Finding the biaxial strain in the (11-20) plane that gives CuAuSnBi (P3m1) a target maximum zone-centre phonon frequency without LO shift

At which biaxial strain in the (11-20) plane does CuAuSnBi (P3m1) attain a maximum zone-centre phonon frequency without LO shift of 160 cm⁻¹, within 2 cm⁻¹? PBE calculations in the unnamed code address this. We considered exclusively the values -2, -1, 0, +1 and +2 %.

Starting from 0 %, the result is 179 cm⁻¹.

The value exceeds the target. Since a single run gives no direction, we try +1 % next, obtaining 169 cm⁻¹.

A straight line through the last two runs reaches the target near +1.9 %. The nearest available setting, +2 %, gives 160 cm⁻¹.

This lies within the tolerance of the target, so the search ends after three runs.